The strain along [0001] under uniaxial stress at which Al3GaO6 (R3) reaches a target volume per atom

At which strain along [0001] under uniaxial stress does the volume per atom of Al3GaO6 (R3) come to 8.85 Å³? We accept results within 0.01 Å³. The calculations use PET-MAD-S 1.6 in UPET 0.3.1. The runs are limited to 0, +1, +2 and +3 %.

At 0 %, the first run gives 8.80 Å³. It is known that stretching a crystal usually gives it more volume. The current value is too low, so the next setting was +2 %. This run gave 8.91 Å³. The last two runs give a linear estimate of about +0.9 %. The nearest available setting is +1 %. It gives 8.85 Å³. So the target of 8.85 Å³ is met within the tolerance. It took three runs.

Table of all runs, in the order they were carried out:

| strain (%) | volume per atom (Å³) |
|---|---|
| 0 | 8.80 |
| 2 | 8.91 |
| 1 | 8.85 |